I look for the biaxial strain in the (0001) plane that gives ScAuSi (P-6m2) a volume per atom of 17.63 Å³, within 0.01 Å³. Method: PET-MAD-S 1.6, run in UPET. Runs are possible at -1.5, -1, -0.5 and 0 % only.

At 0 % the result is 17.72 Å³.

Current result: too high. Because stretching a crystal usually gives it more volume, the next setting is −0.5 %. It gives 17.63 Å³. That is within the tolerance, so I stop here.